Selecting from crystals of two elements by volume per atom

The question is which of 13 crystals of two elements reaches a volume per atom of 12.022 Å³, with a tolerance of 0.500 Å³. LDA calculations in Quantum ESPRESSO 7.5 test one candidate at a time.

The table gives the mean atomic mass, already known, for every candidate.

\begin{tabular}{lrr}
\hline
candidate & structure & mean atomic mass (u) \\
\hline
InP & wurtzite & 72.90 \\
MgAu & NiAs type & 110.64 \\
AlRu & CsCl type & 64.03 \\
SnO & P4/nmm & 67.35 \\
VSi & Cmmm & 39.51 \\
YSe & rock salt & 83.94 \\
BP & wurtzite & 20.89 \\
ScN & rock salt & 29.48 \\
NbAu2 & I4/mmm & 162.28 \\
ScNi & CsCl type & 51.82 \\
LaCu5 & P6/mmm & 76.11 \\
YAg2 & I4/mmm & 101.55 \\
Ga2Te3 & Cc & 104.45 \\
\hline
\end{tabular}

Earlier results for crystals of two elements show that those with a higher mean atomic mass mostly have a larger volume per atom, and this guides the choice.

Calculated first, NbAu2 gives a volume per atom of 16.672 Å³. Since the value is too high, MgAu follows, with its lower mean atomic mass of 110.64 u. The result is 19.770 Å³. MgAu goes the wrong way, which shows that mean atomic mass is not all that matters. The search continues from here. Since the value is too high, ScNi follows, with its lower mean atomic mass of 51.82 u. The result is 14.616 Å³. Linear estimate from the last two results: a mean atomic mass of about 22.22 u. The closest remaining candidate is BP, at 20.89 u, giving 11.339 Å³. By a straight line through the last two results, the target lies at a mean atomic mass of roughly 27.34 u. Next is ScN (29.48 u), with a result of 10.855 Å³. With ScN, the result moves away from the target despite its mean atomic mass. The rule of thumb is only a guide, and the search continues. Since the value is too low, VSi follows, with its higher mean atomic mass of 39.51 u. The result is 12.305 Å³. Its result matches the target of 12.022 Å³ within the tolerance, and the search stops after six runs.